Finding the biaxial strain in the (001) plane that gives LaAlO3 (cubic perovskite) a chosen volume per atom

For LaAlO3 (cubic perovskite), what biaxial strain in the (001) plane gives a volume per atom of 10.82 Å³ within 0.02 Å³? Calculations with PET-OMAD-S, done in UPET 0.3.1, will tell us. Keep in mind that the search is limited to the settings -1.5, -0.75, 0, +0.75 and +1.5 %, because runs can only be carried out at these.

The first run, at 0 %, gives 10.92 Å³. The result so far is too high. Since stretching a crystal usually gives it more volume, the next setting should lie on the side that corrects this, so we ran -0.75 %, which gave 10.81 Å³. The value is within the tolerance, which completes the search after two runs.